**Crystals of four elements: locating a crystal with a prescribed Debye temperature**

To identify a crystal with a Debye temperature of 440 K (tolerance 20 K) among 10 crystals of four elements, PET-OMat-S calculations were run in UPET 0.3.1 for one candidate at a time. Previously calculated values of the mean nearest-neighbour distance for the candidates are summarised below.

\begin{tabular}{lrr}
\hline
candidate & structure & mean nearest-neighbour distance (Å) \\
\hline
WSi2GeO8 & Pmmm & 1.85 \\
NbWSiC & Pmm2 & 2.32 \\
CuAgAuSn & Pmmm & 2.91 \\
Co2WMoO8 & P2 & 1.90 \\
GeBiSbTe4 & C2/m & 2.96 \\
TiTaVC3 & P3m1 & 2.15 \\
Co2Ni2SiGe3 & Pm & 2.33 \\
CoPdPtRu & Pmmm & 2.68 \\
MnFe9PdPt & Pm & 2.48 \\
Zn2Cd2Te3Se & Pmm2 & 2.65 \\
\hline
\end{tabular}

Candidates were selected using the trend found earlier for crystals of four elements: a larger mean nearest-neighbour distance mostly came with a lower Debye temperature.

The search began with GeBiSbTe4, which gave 129 K.

The result was too low, so a crystal with a smaller mean nearest-neighbour distance was chosen next: NbWSiC, with a mean nearest-neighbour distance of 2.32 Å. It gave 435 K.

With this result, the crystal that was looked for had been found.